**The strain along [0001] under uniaxial stress at which CsNiCl3 (P6_3/mmc) reaches a target density**

For CsNiCl3 (P6_3/mmc), we search for the strain along [0001] under uniaxial stress that brings the density to 3.89 g/cm³. A result within 0.01 g/cm³ counts as a match. The method is PBEsol, and the program is Quantum ESPRESSO. The runs are limited to -1.2, 0, +1.2 and +2.4 %.

The first result, at -1.2 %, is 3.92 g/cm³.

The value so far is too high. We know that stretching a crystal usually lowers its density. So the next run used +1.2 %. It gave 3.86 g/cm³.

The last two runs give a linear estimate of about 0.0 %. The nearest available setting is 0 %. It gives 3.89 g/cm³.

So the target of 3.89 g/cm³ is met within the tolerance. It took three runs.